## A search over strain along [001] under uniaxial stress for a target volume per atom of SnO2 (rutile)

This section searches for the strain along [001] under uniaxial stress that brings the volume per atom of SnO2 (rutile) to 11.84 Å³, within 0.01 Å³. All runs use LDA in CP2K. The calculations are possible at -3, -1.5, 0, +1.5 and +3 % and at no other setting.

The search starts at 0 %, where the result is 11.72 Å³.

So far the result is too low. We know that stretching a crystal usually gives it more volume. This points to +3 %, which yields 11.84 Å³. The result falls within the tolerance, so no further run is needed.